To find an electron affinity of 5.491 eV within 0.050 eV among 10 sheets that contain cobalt, the candidates are calculated one by one with rev-vdW-DF2 in VASP. The table below lists the mean nearest-neighbour distance of every candidate, taken from earlier calculations.

| candidate | form | mean nearest-neighbour distance (Å) |
|---|---|---|
| CoBr2 | parallel, Br over a deeper Br | 2.567 |
| CdCoCl4 | 2 layers | 2.479 |
| CoSbS3 | 2 layers | 2.321 |
| CoPS3 | 2 layers | 2.164 |
| CoIrCl6 | 2 layers | 2.269 |
| CrCoS2Br2 | 2 layers | 2.347 |
| FeCoP2S6 | single layer | 2.111 |
| CoAs2PCl2 | 2 layers | 2.231 |
| CoCl2 | parallel, Cl over a deeper Cl | 2.415 |
| CoNiBr4 | single layer | 2.536 |

For sheets that contain cobalt, earlier results indicate that the mean nearest-neighbour distance and the electron affinity mostly rise together: a larger mean nearest-neighbour distance tends to accompany a larger electron affinity. The choice of candidates follows this.

The search starts with CrCoS2Br2, whose electron affinity comes out as 5.800 eV.

This result is too high, so the next candidate has a smaller mean nearest-neighbour distance: CoIrCl6, with 2.269 Å. It gives 5.522 eV.

With this result the search for a crystal matching 5.491 eV is complete.